Tuning the minimum direct gap of Ga2O3 (R-3c) by biaxial strain in the (0001) plane

The biaxial strain in the (0001) plane at which Ga2O3 (R-3c) has a minimum direct gap of 3.426 eV (tolerance 0.070 eV) is determined from a series of r2SCAN calculations with GPAW 26.7.0. Structures: relaxed with PBEsol prior to the calculations reported here. Calculations are available only at -3, -1.5, 0, +1.5 and +3 %.

An initial calculation at 0 % gives 3.653 eV.

This is too high. The direction of the dependence is not yet known, so a second run is made at −1.5 %. It gives 3.844 eV.

By a linear estimate from the two latest runs, the target lies at about +1.8 %. The run is made at +1.5 %, the nearest possible setting, and gives 3.284 eV.

No available setting reaches 3.426 eV within the tolerance. The two results that enclose it come from the neighbouring settings 0 % and +1.5 %. +1.5 % is the closer one, with 3.284 eV. Linear interpolation places the target at about +0.9 %.